# A crystal with a chosen formation energy, picked from crystals that contain carbon

Target: a formation energy of -1.568 eV/atom, within 0.060 eV/atom. Candidates: 14 crystals that contain carbon. Each is calculated in turn with PBEsol in Quantum ESPRESSO. Known volume per atom, taken from earlier calculations, per candidate:

| candidate | structure | volume per atom (Å³) |
|---|---|---|
| Ti6VC2N5 | R3m | 9.335 |
| TaNb2Si3C6 | P3m1 | 12.111 |
| Ti3Al2WC2 | P3m1 | 13.357 |
| TiSnC2 | R-3m | 11.618 |
| SiP2C | P2_1 | 13.938 |
| Ta3Nb3As4C2 | P-3m1 | 15.130 |
| Al8SiCS2N4 | Amm2 | 13.762 |
| Si3Sn4C | P3m1 | 24.177 |
| HfSi2C3 | Cmc2_1 | 11.771 |
| TiNb5W2C4 | Pm | 13.182 |
| TaNb7C4N4 | C2 | 10.938 |
| HfTaC2 | P-6m2 | 13.580 |
| GePb5C2 | R3m | 24.719 |
| Ge6SnC | P3m1 | 21.034 |

In earlier data on crystals that contain carbon, candidates whose volume per atom is larger mostly also have a formation energy that is higher. The next pick relies on this.

The search starts with Al8SiCS2N4. The result is -0.729 eV/atom. That is too high. So the next candidate has a smaller volume per atom: Ti6VC2N5, with 9.335 Å³. It gives -1.566 eV/atom. Ti6VC2N5 meets the target with -1.566 eV/atom. The search took two runs.